The target is a volume per atom of 26.614 Å³ for Hg6TeSeS4 (P3m1), within 0.010 Å³. I varied the strain along [11-20] under uniaxial stress and calculated each setting with LDA in CP2K. Any run would have to use one of -3, -2, -1 and 0 %.

Starting at −3 %, I got 26.518 Å³. The current value is too low. The relevant fact here is that stretching a crystal usually gives it more volume. Following it, the next setting is −2 %. That run gives 26.607 Å³. That result meets the target within the tolerance. No further runs are needed.